In this example, runs with PET-OMat-S in UPET are made at different settings of share of Ga replaced by In until the lattice parameter a of Sc3Al3Ga5BN12 (P31m) lies within 0.01 Å of 5.84 Å. Calculations are available only at the following settings: 0, 40, 60, 80 and 100 %.

The first run, at 40 %, gives 5.67 Å. The value is too low. To learn which way it moves, a second run is made at 80 %, and the result is 5.78 Å. The change was in the right direction but too small. Going on to 100 % gives 5.83 Å. This meets the target of 5.84 Å within the tolerance. The search is complete.